We want the pressure at which the change in volume per atom of Co2NiRuSi8 (C2/m) comes to -4.35 %, give or take 0.20 %. Calculations with PBEsol in CP2K should tell us. For this study, runs are limited to 3, 6, 9 and 12 GPa, with nothing in between.

We start at 3 GPa and get -1.52 %. Run one was already at the end of the range, and the value was too high. That leaves one direction to go, so the next run used 9 GPa. Result: -4.26 %. That result is within the tolerance, which wraps up the search after two runs.